# Matching a target electron affinity among sheets that contain sulfur

The search covers 14 sheets that contain sulfur. The goal is an electron affinity of 3.725 eV, within 0.080 eV. Each candidate is calculated in turn with HSEsol in VASP 6.6.1. All calculations start from structures relaxed with PBE+D3(BJ). The candidates and their band gaps from earlier calculations are listed in the table.

| candidate | form | band gap (eV) |
|---|---|---|
| TaReS4 | single layer | 1.90 |
| BiSbS3 | 2 layers | 1.34 |
| ZrSnS4 | single layer | 1.01 |
| SnS2 | parallel, S over Sn | 2.07 |
| HfSeS | 2 layers | 1.30 |
| GaS | turned 180°, S over S | 2.93 |
| WSeS | 4 layers | 1.32 |
| ScInS3 | single layer | 1.46 |
| GaInS2 | 2 layers | 2.41 |
| WS2 | turned 180°, S over a hollow | 2.01 |
| Bi2S2O | 2 layers | 0.88 |
| TiS3 | single layer | 1.10 |
| WMoS4 | 2 layers | 1.84 |
| MoS2 | single layer | 2.41 |

Earlier results on sheets that contain sulfur give a trend. Where the band gap is larger, the electron affinity is mostly smaller. The choice of candidate follows it.

First comes WSeS, with an electron affinity of 4.311 eV.

This is above the target. A candidate with a larger band gap is needed, and TaReS4 (1.90 eV) is chosen. It gives 4.681 eV.

This is a step away from the target, contrary to the rule of thumb. The band gap of TaReS4 did not predict it well. The search continues. Because the result was too high, the search turned to a larger band gap. GaS, with a band gap of 2.93 eV, gave 3.716 eV.

This crystal meets the target of 3.725 eV. The search stops here.